This search looks among 15 crystals that contain iron for a formation energy of −1.63 eV/atom within 0.07 eV/atom. Each candidate is calculated in turn with PBEsol in the unnamed plane-wave code. Earlier calculations already provide mean nearest-neighbour distance for all candidates, summarised in this table.

| candidate | mean nearest-neighbour distance (Å) |
|---|---|
| ScFeBi2O6 (P4/mmm) | 2.0682 |
| Y2Fe3Ru3Si4 (P2/m) | 2.4549 |
| Fe2SnPbO6 (P4/mmm) | 2.0465 |
| Sc2FeGe2Sn4 (I4/mmm) | 2.6404 |
| MnFeNi6 (Fm-3m) | 2.4752 |
| SrFeTeO (Cmcm) | 2.2437 |
| BiFeO3 (R3m) | 1.9862 |
| LaFe2PbO6 (R32) | 2.0431 |
| Fe2CoNi4Pd (Pmmm) | 2.4691 |
| FePd4Pt3 (I4/mmm) | 2.7347 |
| ZnFeTe2 (P-4m2) | 2.5638 |
| InFeAgPd (F-43m) | 2.7440 |
| Fe5Ni2Pd2Pt (P4mm) | 2.5511 |
| Fe2Cu2Te3S (C2) | 2.3034 |
| HfMn3Fe3Si4Ge2 (P1) | 2.4163 |

The choice of candidates draws on earlier results for crystals that contain iron, in which those with a larger mean nearest-neighbour distance mostly show a higher formation energy.

The search begins with LaFe2PbO6, which gives −1.87 eV/atom.

Too low. Next is ScFeBi2O6, whose mean nearest-neighbour distance of 2.0682 Å is larger, with a result of −1.62 eV/atom.

Being within the tolerance, this crystal concludes the search.